Target minimum direct gap for In2S3 (R-3c): search over biaxial strain in the (11-20) plane

At which biaxial strain in the (11-20) plane does the minimum direct gap of In2S3 (R-3c) come to 0.540 eV, within 0.020 eV? Calculations with PBEsol in ABINIT are used to answer this. Runs can be performed at -1.5, 0, +1.5 and +3 %, and at no other setting.

The search starts at +3 %, with a result of 0.413 eV. The first run used the extreme setting at one end of the available range, and its value was already too low. Only settings on one side of it could therefore raise the value, and the next run used +1.5 %, which gave 0.526 eV. This meets the target within the tolerance. In total, two runs were needed.